**Screening films that contain indium for a target surface energy**

Target: a surface energy of 1.632 J/m², within 0.050 J/m², among 10 films that contain indium. Candidates are calculated sequentially with LDA in SIESTA. Earlier calculations give the following values of mean nearest-neighbour distance for the candidates.

| candidate | crystal structure | film | mean nearest-neighbour distance (Å) |
|---|---|---|---|
| GaInTeS(100) | Pmn2_1 | 8.2 Å | 2.5832 |
| InN(110) | zinc blende | 10.6 Å | 2.1145 |
| In2O3(0001) | R-3c | 12.1 Å | 2.0844 |
| NbInO4(001) | P2/c | 7.7 Å | 1.9244 |
| InCuTe2(110) | I-42d | 6.5 Å | 2.5815 |
| InAg(11-20) | WC type | 6.4 Å | 2.7760 |
| GaInSb2(11-20) | P3m1 | 8.9 Å | 2.6703 |
| InCuSe2(110) | I-42d | 6.1 Å | 2.4157 |
| InAg3(111) | Cu3Au type | 7.2 Å | 2.8839 |
| InP(10-10) | wurtzite | 10.9 Å | 2.5015 |

The choice of candidate is guided by earlier results for films that contain indium: in these, the mean nearest-neighbour distance and surface energy mostly move in opposite directions, so a larger mean nearest-neighbour distance points to a lower surface energy.

For the first candidate, InP(10-10), the result is 0.703 J/m². The last result is short of the target, so the search moves to NbInO4(001), which has a smaller mean nearest-neighbour distance (1.9244 Å). It returns 1.647 J/m². That matches the target within the tolerance, and the search stops.